### A target mean nearest-neighbour distance among crystals of space group P2_1

Among 10 crystals of space group P2_1, the aim is to find one with a mean nearest-neighbour distance of 2.3203 Å, within 0.0200 Å, calculating one candidate at a time with rev-vdW-DF2 in VASP. For all candidates, the known mean atomic mass is given in the following table.

| candidate | mean atomic mass (u) |
|---|---|
| PdPtTeSe3 | 111.00 |
| PdPtSe2S2 | 87.26 |
| GaAsP2Se6 | 68.04 |
| Ge4Se3S | 69.94 |
| PdPtSe3S | 95.08 |
| GeSn3O4 | 61.59 |
| GaAsP2S6 | 39.90 |
| GaAsP2Te6 | 97.22 |
| Pd2Se3S | 80.30 |
| Pd2TeSe3 | 96.23 |

For crystals of space group P2_1, earlier results indicate that a higher mean atomic mass usually comes with a larger mean nearest-neighbour distance. The search uses this as a guide.

With GaAsP2Te6 as the first candidate, the result is 2.5685 Å. The result is too high, so the next candidate should have a lower mean atomic mass: Ge4Se3S, at 69.94 u, which gives 2.5442 Å. Too high a result points to a lower mean atomic mass, and GeSn3O4, at 61.59 u, is calculated next, yielding 2.0492 Å. The last two results, joined by a straight line, point to a mean atomic mass of about 66.16 u. With 68.04 u, GaAsP2Se6 comes closest of the remaining candidates. Its result is 2.3163 Å. Here the tolerance is met, and this crystal is the one that was looked for.